I want to find the biaxial strain in the (001) plane at which SrCu2O2 (I4_1/amd) has a density of 5.19 g/cm³, to within 0.01 g/cm³. The runs use PBE in GPAW 26.7.0. The calculations can be set up at 0, +1, +2 and +3 %, and at no other settings.

Starting at 0 %, the calculation gives 5.39 g/cm³. So far the result is too high. It is known that stretching a crystal usually lowers its density. That points to +2 % as the next setting, and it gives 5.26 g/cm³.

From the last two runs, a linear estimate gives +3.1 %. The closest setting available is +3 %, and it gives 5.19 g/cm³. This meets the target of 5.19 g/cm³ within the tolerance, which ends the search.